I want the uniaxial stress of Sn2Se3S (P-3m1) to come to 0.9 GPa, within 0.2 GPa, and I search for the strain along [1-100] under uniaxial stress that achieves this with PBE+D3(BJ) calculations in VASP. Runs are available at -2, -1, +1 and +2 % and at no other setting.

The first calculation is at -1 %. It gives -1.0 GPa. The value so far is too low. Since more stretching needs more tensile stress, I know which side to search on, and I try +2 % next. It gives 1.8 GPa. A straight line through the last two runs reaches the target at about +1.0 %. The nearest setting available is +1 %, and it gives 0.9 GPa. That is within the tolerance, which ends the search.